Take Li3TlTe3 (Pm-3m). Which biaxial strain in the (111) plane gives it a volume per atom of 31.412 Å³, to within 0.020 Å³? We'll find out by running PBE in VASP 6.6.1. The choices are -0.5, 0, +0.5 and +1 %. Those are the only settings we can run.

Let's begin at 0 %. We get 31.215 Å³. The last value was too low. We know stretching a crystal usually gives it more volume. That tells us the side to search. +1 % is next, and it gives 31.416 Å³. That is within the tolerance. We stop here.